# A search of crystals of space group I-4 for a prescribed formation energy

The question considered here is which of 12 crystals of space group I-4 has a formation energy of −2.72 eV/atom, within 0.10 eV/atom. The formation energy is calculated for one candidate at a time with PBEsol in VASP. For each of the candidates, the volume per atom is already known from previous calculations and is shown below.

| candidate | volume per atom (Å³) |
|---|---|
| ZnCu2SiS4 | 17.59 |
| ZnAgAuGeTe4 | 29.46 |
| Al4GaSb5 | 29.19 |
| BaW2PbO8 | 15.74 |
| MgCu2SnS4 | 20.23 |
| AlAg2BSe4 | 21.32 |
| AlNO4 | 10.91 |
| In2CuAgTe4 | 31.26 |
| SrHfTiPbO6 | 12.73 |
| Al5AsP4 | 20.93 |
| ZrHfGe2O8 | 10.30 |
| ZnAlGaSiAs4 | 22.09 |

Among crystals of space group I-4, a larger volume per atom has generally gone together with a higher formation energy in earlier results, and the search makes use of this.

Starting with ZnAgAuGeTe4, one obtains a formation energy of −0.11 eV/atom.

Being too high, this result points to a crystal with a smaller volume per atom. The choice falls on AlNO4 (10.91 Å³), which yields −1.15 eV/atom.

The value lies above the target. The search therefore turns to ZrHfGe2O8, whose volume per atom of 10.30 Å³ is smaller, and obtains −2.72 eV/atom.

This crystal is the one sought, and the search concludes after three runs.